Search over the biaxial strain in the (001) plane for GeO2 (rutile), target minimum direct gap 1.20 eV, tolerance 0.02 eV. Method PBE, program CP2K 2026.2. Runs can be set up at -3, -1.5, 0, +1.5 and +3 %. Intermediate settings are not possible.

Run 1, at 0 %, gives 0.92 eV. Too low. One run does not show which way to go, so a second run at +3 %: 0.81 eV. That step went the wrong way. At −1.5 % the result is 1.04 eV. A straight line through the last two runs reaches the target at about −4.6 %. Nearest available setting −3 %: 1.19 eV. The target was 1.20 eV, and this result is within tolerance. Done.

All runs described above are listed below in the order they were made.

\begin{tabular}{lr}
\hline
strain (\%) & minimum direct gap (eV) \\
\hline
0 & 0.92 \\
3 & 0.81 \\
-1.5 & 1.04 \\
-3 & 1.19 \\
\hline
\end{tabular}